The strain along [100] under uniaxial stress is sought at which the mean nearest-neighbour distance of SrMn2BiO6 (I4mm) comes to 2.0166 Å (tolerance 0.0007 Å). Method: r2SCAN in the unnamed code. Runs can be made at -3.6, -2.4, -1.2 and 0 % only.

The run at -1.2 % comes out at 2.0268 Å. The current value is too high. As stretching a crystal usually moves its atoms apart, -2.4 % is the setting to try next. It gives 2.0226 Å. A linear estimate puts the target at about -4.1 %, so -3.6 % is next and gives 2.0164 Å. The result is close enough to 2.0166 Å, so the search is complete after three runs.